# Search of sheets that contain gallium for a given band gap

Goal: among 9 sheets that contain gallium, find one with a band gap of 1.92 eV, within 0.04 eV. Band gap is calculated one candidate at a time with rSCAN in GPAW. For each candidate, mean nearest-neighbour distance is already known from earlier calculations:

| candidate | mean nearest-neighbour distance (Å) |
|---|---|
| GaN | 1.866 |
| GaSe | 2.453 |
| GaInTe2 | 2.687 |
| GaTe | 2.554 |
| Ga2SeS | 2.404 |
| GaInSeS | 2.501 |
| GaAuSeS | 2.441 |
| GaS | 2.341 |
| GaInSe2 | 2.561 |

The choice follows a trend seen before in sheets that contain gallium. A larger mean nearest-neighbour distance there mostly means a smaller band gap. Ga2SeS is run first and gives 2.63 eV. This is too high, so a crystal with a larger mean nearest-neighbour distance comes next: GaInSe2, whose mean nearest-neighbour distance is 2.561 Å. It gives 1.91 eV. Target met. This crystal ends the search after two runs.